We seek, among 9 crystals that contain selenium, a crystal with a minimum direct gap of 0.46 eV to within 0.05 eV. Each candidate is calculated in turn with r2SCAN+rVV10, using VASP. All structures had first been relaxed with PBE+D3(BJ), and the present calculations were carried out on these relaxed structures. What is known in advance is the mean atomic mass of each candidate, set out below.

| candidate | structure | mean atomic mass (u) |
|---|---|---|
| Sb2Se3 | Pnma | 96.09 |
| Mo2SeS3 | P3m1 | 61.18 |
| HfSn3Se8 | P-3m1 | 97.20 |
| Zr2SeS3 | Cm | 59.60 |
| Bi2Sb2Te5Se | Cm | 137.85 |
| Mo2SeS3 | P-3m1 | 61.18 |
| W2SeS3 | P3m1 | 90.47 |
| HfSnSe3S | P3m1 | 94.36 |
| W3MoSe4S4 | P3m1 | 90.97 |

Earlier results for crystals that contain selenium show that those with a higher mean atomic mass mostly have a smaller minimum direct gap. This guides the choice among the candidates.

Taking Sb2Se3 as the first candidate, we obtain a minimum direct gap of 1.00 eV.

Being too high, this points towards a higher mean atomic mass. The candidate Bi2Sb2Te5Se, with a mean atomic mass of 137.85 u, gives 0.21 eV.

As the last result is too low, we move to HfSn3Se8, whose mean atomic mass is lower at 97.20 u, and obtain 0.44 eV.

The calculation for HfSn3Se8 gives 0.44 eV, which meets the target, so HfSn3Se8 is the crystal sought.